**Search over biaxial strain in the plane normal to [001] for the target shortest interatomic distance of GaCuSe2 (chalcopyrite)**

Runs with LDA in the unnamed plane-wave code determine at which biaxial strain in the plane normal to [001] the shortest interatomic distance of GaCuSe2 (chalcopyrite) equals 2.337 Å, within 0.001 Å. We can run calculations only at -3, -2.25, -1.5, -0.75 and 0 %.

Starting at 0 %, the calculation gives 2.353 Å.

The value so far is too high. Since stretching a crystal usually moves its atoms apart, the search moves to -0.75 %, which gives 2.347 Å.

A straight line through the two latest results meets the target near -2.00 %, so the next run uses -2.25 % and returns 2.336 Å.

This value falls within the tolerance, and the search concludes.